This search covers 11 crystals that contain tungsten. The aim is a minimum direct gap of 1.04 eV, within 0.05 eV, calculated with rSCAN in VASP, one crystal after another. Before these calculations, another method, PBE+D3(BJ), relaxes the crystal structures.

We already have the mean atomic mass of each candidate, listed here:

| candidate | mean atomic mass (u) |
|---|---|
| W2TeS3 (P3m1) | 99 |
| WMoSe3S (P3m1) | 91 |
| WMoTe2Se2 (Imm2) | 115 |
| W3MoTe2Se6 (Pmm2) | 115 |
| WSeS (R3m) | 98 |
| WMoSe4 (P-3m1) | 99 |
| WS2 (R3m) | 83 |
| W3MoSe12 (P4) | 100 |
| W3MoSe2S6 (P3m1) | 83 |
| WMoSe4 (P-6m2) | 99 |
| WMoSe2S2 (P-6m2) | 84 |

Within crystals that contain tungsten, earlier results show that a higher mean atomic mass mostly means a smaller minimum direct gap. The search relies on this rule for these crystals only.

Starting candidate WMoSe4 (P-6m2). Result: 1.42 eV. Above target, so a higher mean atomic mass is next: WMoTe2Se2 (115 u) gives 1.01 eV. This crystal is the one the search looks for, so it stops here.